So, for SiGe (P6_3mc): which biaxial strain in the (11-20) plane brings its mean nearest-neighbour distance to 2.3417 Å, to within 0.0030 Å? We'll work it out with SCAN, using GPAW. The runs are limited to -4.5, -3, -1.5 and 0 %, with nothing in between.

At -1.5 %, the result is 2.3658 Å. So far the result is too high. The physics helps here: stretching a crystal usually moves its atoms apart. Following that, we pick -3 %, which comes out at 2.3425 Å. This result meets the target within the tolerance, and with two runs made, we're finished.